**Exercise: tuning the band gap of W2MoO9 (Cmmm) through the strain along [001] under uniaxial stress**

Exercise: find the strain along [001] under uniaxial stress for which the band gap of W2MoO9 (Cmmm) equals 1.87 eV to within 0.01 eV. We use PBE0, as implemented in the unnamed code. The geometries used here come from an earlier relaxation with r2SCAN. Only the settings -1.5, 0, +1.5 and +3 % are available for the calculations.

The first run is at -1.5 %. It gives 2.02 eV.

The first setting lies at the end of the range. Its value is too high. So the search continues on the one side that is left, with +1.5 %. This gives 1.93 eV.

A straight line through the last two runs reaches the target at about +3.5 %. The nearest available setting is +3 %. It gives 1.88 eV.

The result agrees with the target 1.87 eV within the tolerance. We stop after three runs.